We sought the pressure at which the minimum direct gap of S (P3_221) reaches 2.825 eV, within 0.040 eV, using B3LYP calculations in PySCF. Structural relaxation had been carried out with PBE+D3(BJ) before the present calculations. Runs are available at 0, 1.5, 3 and 4.5 GPa and at no other settings.

The initial setting of 0 GPa results in 3.573 eV. Since the first run was made at an extreme setting and the value obtained was too high, the remaining settings all lie on one side. Of these, 3 GPa is the next, and it gives 3.066 eV. The last two values, joined by a straight line, point to about 4.4 GPa. Since 4.5 GPa is the closest available setting, it was used next and gives 2.836 eV. This meets the target within the tolerance, and the search is therefore complete.